Matching a wanted band gap within crystals that contain germanium

This search goes through 11 crystals that contain germanium looking for a band gap of 0.80 eV, within 0.09 eV. We run rSCAN in GPAW on one candidate at a time. For each candidate, the formation energy is known from calculations done before. The values are:

| candidate | formation energy (eV/atom) |
|---|---|
| TiPdGe (half-Heusler) | −0.671 |
| V2GeC (R3m) | −0.531 |
| Si4GeC3 (P-43m) | 0.195 |
| Si2GeSnO8 (Immm) | −2.251 |
| SiGe (zinc blende) | 0.024 |
| SiGe (P-6m2) | 0.033 |
| SiGe (wurtzite) | 0.038 |
| GeSiC2 (P3m1) | 0.017 |
| SiGe (NiAs type) | 0.473 |
| TiPtGe (half-Heusler) | −0.943 |
| Ge2SiN4 (spinel) | −0.344 |

In earlier results for crystals that contain germanium, those with a higher formation energy have tended to show a smaller band gap, and we use that to choose the next candidate.

1. We began with SiGe (wurtzite), whose band gap comes out at 0.66 eV.
2. That is too low, so we moved to a crystal with a lower formation energy: GeSiC2, at 0.017 eV/atom. It gives 2.07 eV.
3. Too high. Going to a higher formation energy, we tried SiGe (P-6m2) (0.033 eV/atom) and got 0.55 eV.
4. The value is too low, so we went for SiGe (zinc blende), which has a lower formation energy of 0.024 eV/atom. It gives 0.78 eV.

The target of 0.80 eV is met by SiGe (zinc blende), at 0.78 eV, and we stop there after four runs.